# Screening crystals that contain sulfur by density

We search 13 crystals that contain sulfur for a density of 2.63 g/cm³. The tolerance is 0.20 g/cm³. Candidates are calculated one at a time with AM05 in VASP 6.6.1. For each candidate, the mean atomic mass is already known:

| candidate | structure | mean atomic mass (u) |
|---|---|---|
| BaS3 | P-42_1m | 58.4 |
| HfSiS | P4/nmm | 79.5 |
| HfSnSO2 | P4/mmm | 72.3 |
| MgS | NiAs type | 28.2 |
| PbS | wurtzite | 119.6 |
| ZnS | zinc blende | 48.7 |
| MgCd2Se2S | Imm2 | 73.2 |
| GaInTeS | Pm | 86.1 |
| Pb4Se3S | Pm-3m | 137.2 |
| HfGeSO2 | P4/mmm | 63.0 |
| BaFe2S4 | I4/m | 53.9 |
| Ge3SnS4 | C2/m | 58.1 |
| Cd3Se2S | P3m1 | 87.9 |

The trend holds within crystals that contain sulfur. Earlier results link a higher mean atomic mass to a higher density in most cases. So the mean atomic mass guides the choice.

1. First candidate: GaInTeS, with a density of 4.80 g/cm³.
2. The result is too high. BaFe2S4 has a lower mean atomic mass, namely 53.9 u. It comes out at 4.57 g/cm³.
3. We are above the target. We pick a crystal with a lower mean atomic mass. That is MgS, with 28.2 u, and it gives 2.67 g/cm³.

This is the crystal we were looking for. Its result matches the target, 2.63 g/cm³.